The goal is to find, among 15 films with (001) faces, a crystal with an ionisation energy of 7.64 eV. A deviation of 0.20 eV is accepted. The ionisation energy of each candidate is computed separately with r2SCAN+rVV10 in VASP. The crystal structures were relaxed beforehand with r2SCAN. The band gap of each candidate is known from earlier calculations. The values are listed below.

```
candidate      crystal structure             film  band gap (eV)
AgCl(001)              rock salt           10.9 Å           1.57
RuTe2(001)                  Pa-3           12.8 Å           0.53
HfMoN2O2(001)               C2/m           13.0 Å           1.47
Si(001)                  diamond  8.2 Å, H-capped           1.69
KHgS(001)                   C2/m           14.2 Å           1.32
MoO2(001)                  Fd-3m            8.1 Å           0.25
Sc2AlN3(001)              I4/mmm            6.5 Å           1.17
NaReO4(001)               I4_1/a           11.5 Å           3.81
MgSiO3(001)                 C2/c            7.4 Å           3.76
SnO2(001)                  Fd-3m            8.9 Å           1.58
PbF2(001)                   Pnma           15.3 Å           4.83
CsReO4(001)             I4_1/amd           14.7 Å           4.50
MgHf2O5(001)                Cmcm           10.4 Å           4.10
HfSnO4(001)               P2_1/c           10.7 Å           3.00
CaMoO4(001)               I4_1/a            8.5 Å           3.75
```

Earlier results for films with (001) faces show that those with a larger band gap mostly have a higher ionisation energy. This trend guides the choice of candidates. The first candidate is RuTe2(001). Its ionisation energy comes out as 5.07 eV. This is too low. A crystal with a larger band gap is next: HfSnO4(001), with 3.00 eV. It gives 6.99 eV. From a linear estimate through the last two points, the target lies at a band gap of about 3.84 eV. NaReO4(001), at 3.81 eV, comes closest and returns 8.41 eV. The target is estimated at a band gap of about 3.37 eV by a straight line through the last two points, and CaMoO4(001), with 3.75 eV, is the closest remaining choice. It gives 7.76 eV. This matches the target of 7.64 eV within the tolerance. It is the crystal that was sought.